## A worked example: biaxial strain in the (0001) plane and the density of Si5Ge3 (P3m1)

The task is to find the biaxial strain in the (0001) plane at which Si5Ge3 (P3m1) has a density of 3.517 g/cm³. A result within 0.009 g/cm³ counts. We use PBE in VASP. The answer must come from the settings we can actually run. Those are -3, -2, -1 and 0 %, and only those.

The first run is at 0 %. It gives 3.456 g/cm³. We are too low at the moment. Recall that stretching a crystal usually lowers its density. This points us to −1 %, which gives 3.515 g/cm³. This is close enough to the target of 3.517 g/cm³. We stop here.